### Volume per atom of Nb4SiCN2 (C2/m) as a function of biaxial strain in the (001) plane

The aim is to find the biaxial strain in the (001) plane for which Nb4SiCN2 (C2/m) has a volume per atom of 13.787 Å³, with a tolerance of 0.040 Å³. Each run is a calculation with SevenNet-0 in SevenNet 0.13.0. Calculations are available only at the following settings: 0, +1.5, +3 and +4.5 %.

Starting at 0 %, we obtain 13.313 Å³.

The value so far is too low. Since stretching a crystal usually gives it more volume, the next run moves to +3 %, which gives 13.688 Å³.

That moved in the right direction but fell short, so we go on to +4.5 % and get 13.868 Å³.

The target of 13.787 Å³ lies between the results for +3 % and +4.5 %, two neighbouring settings, and neither comes close enough. The best available is +4.5 % at 13.868 Å³. Interpolating linearly between them puts the target at roughly +3.8 %.